# Exercise: setting the band gap of Ga2AsP (P-4m2) by changing the biaxial strain in the (001) plane

At which biaxial strain in the (001) plane does the band gap of Ga2AsP (P-4m2) reach 1.741 eV, within 0.020 eV? We answer this with HSE06@PBE calculations in GPAW. For the geometry, we used structures that had already been relaxed with PBEsol. Keep in mind that runs exist for -3, -2, -1 and 0 % only.

We start at -3 % and get 1.524 eV. With -1 %, the next run gives 1.748 eV. This is the only direction left, because the first run used the last setting at one end of the range and its value was too low. This lies within the tolerance of the target, so no further runs are needed. By interpolation, the setting for exactly 1.741 eV is about -1.06 %.